# Tuning the mean nearest-neighbour distance of LiAl2Ni (Heusler) through the pressure

Our aim is to find the pressure at which LiAl2Ni (Heusler) has a mean nearest-neighbour distance of 2.547 Å, within 0.003 Å. To this end we carry out a series of PBE calculations in VASP. We should keep in mind that runs are possible only at 0, 2, 4 and 8 GPa.

At 2 GPa, the first calculation gives a value of 2.534 Å. To correct a value that is too low, we use the fact that pressure usually brings the atoms closer together. It points to 0 GPa as the next setting, for which we find 2.549 Å. Since this is within the tolerance of the target, the search ends at this point.